At which pressure does the volume per atom of InCuSe2 (I-42d) reach 24.45 Å³, to within 0.06 Å³? Calculations with SevenNet-l3i5+D3(BJ) in SevenNet answer the question. The available runs cover 0, 1, 2, 3 and 4 GPa and nothing in between.

The search opens at 3 GPa, where the result is 23.41 Å³. It is known that pressure lowers the volume per atom. With the current value too low, the search moves to 2 GPa and obtains 23.72 Å³. A linear estimate from the last two results points to about -0.4 GPa. We run the nearest available setting, 0 GPa, and get 24.41 Å³. The value meets the target of 24.45 Å³ within the tolerance. The search is complete after three runs.